The question for WGeO4 (P4/mmm) is at which pressure its lattice parameter c reaches 4.81 Å, within 0.01 Å. We answer it with PET-MAD-S 1.6 calculations in UPET. It is worth keeping in mind that the runs are limited to a fixed set of settings, namely 0, 3, 6 and 12 GPa.

The search begins at 0 GPa, where the value is 4.96 Å. As pressure usually shortens the lattice parameters, and the present value is too high, the search moves towards 3 GPa. With this setting we obtain 4.91 Å. The last step went the right way but not far enough, so the next run is at 6 GPa, further on. It gives 4.87 Å. A linear estimate based on the last two runs places the target at roughly 10.5 GPa. At 12 GPa, the closest setting we can use, the result is 4.81 Å. This is within the tolerance of the target, so the search ends here.